The task is to find a crystal with an elastic constant C12 of 24.26 GPa among 11 crystals that contain germanium. A result within 6.00 GPa counts. We run r2SCAN+rVV10 in VASP 6.6.1, one candidate at a time. Each candidate's mean nearest-neighbour distance is known from earlier calculations. The table lists them.

```
candidate,mean nearest-neighbour distance (Å)
ZrGeN2 (R-3m),2.29
Ni3Ge (Cu3Au type),2.49
Ti4GeC3 (P-43m),2.12
GeSe (rock salt),2.80
Si5Ge3 (P-43m),2.37
SiGe7 (P-43m),2.43
SiGeSn2 (P-4m2),2.62
ZrGeO4 (I-4m2),1.93
Ta4GeC3 (P-43m),2.15
InGeTe3 (P-31m),2.63
GeSiC2 (P-6m2),1.83
```

For crystals that contain germanium, past results show a trend. When the mean nearest-neighbour distance is larger, the elastic constant C12 is mostly lower. We let this guide the search.

We begin with ZrGeO4. Its calculated elastic constant C12 is 114.07 GPa. Above the target, so the next candidate should have a larger mean nearest-neighbour distance. SiGe7, at 2.43 Å, gives 50.85 GPa. A linear estimate gives a mean nearest-neighbour distance of about 2.64 Å. We choose InGeTe3, whose mean nearest-neighbour distance of 2.63 Å is the closest remaining. The calculation gives 25.75 GPa. This crystal meets the target, 24.26 GPa, and we stop after three runs.